# Thickness of a hydrogen-capped film with (111) faces as a route to a target ionisation energy in Ge (diamond)

This search looks for the thickness of a hydrogen-capped film with (111) faces at which the ionisation energy of Ge (diamond) equals 4.429 eV, to within 0.010 eV. All runs are done with PBE in GPAW. Only 6.6, 10, 13.3 and 16.6 Å are possible as settings for the runs.

Starting at 10 Å, the calculation gives 4.539 eV.

The value lies above the target. Since the direction is not yet known, a second run follows at 16.6 Å. It gives 4.425 eV. This is within the tolerance. The search is complete.